Among 16 crystals that contain indium, a crystal is sought whose density equals 12.8 g/cm³ to within 0.4 g/cm³. Candidates are calculated one after the other with PET-MAD-S 1.6 in UPET 0.3.1.

The following table gives the mean atomic mass of every candidate, which is known in advance.

| candidate | structure | mean atomic mass (u) |
|---|---|---|
| InAs | zinc blende | 95 |
| HfInCu2 | Heusler | 105 |
| GaInBi2O6 | P-6m2 | 70 |
| Al2In2Sb2AsP | Pm | 79 |
| YScInN3 | C2/m | 48 |
| AlIn3SbP3 | Aem2 | 73 |
| AlIn | P4/mmm | 71 |
| InAu4Ge | P-6m2 | 163 |
| Y2GaInN4 | I-4m2 | 52 |
| Al5InSbAs3P2 | P1 | 55 |
| AlIn5As6 | P-4m2 | 88 |
| In4Ag3AuI4N4 | C2 | 96 |
| GaIn3Te3Se | P1 | 109 |
| Al2InP3 | Imm2 | 44 |
| Al2In2As3P | Pm | 67 |
| YSc2InN4 | C2/m | 44 |

In earlier results for crystals that contain indium, the mean atomic mass and the density mostly rise together: a higher mean atomic mass goes with a higher density. This is used to select candidates.

1. Starting with AlIn3SbP3, the calculation gives a density of 4.6 g/cm³.
2. This is too low, so a crystal with a higher mean atomic mass is taken next: InAu4Ge, whose mean atomic mass is 163 u. It gives 14.5 g/cm³.
3. The result lies above the target. Moving to a lower mean atomic mass, the next candidate is GaIn3Te3Se, at 109 u, and it gives 6.5 g/cm³.

The search ends here without a match. Taken together with the guiding rule, the results so far place the mean atomic mass of the wanted crystal between 109 u and 163 u, yet none of the untried candidates falls in this interval. The closest result, obtained after three runs, was that of InAu4Ge, at 14.5 g/cm³.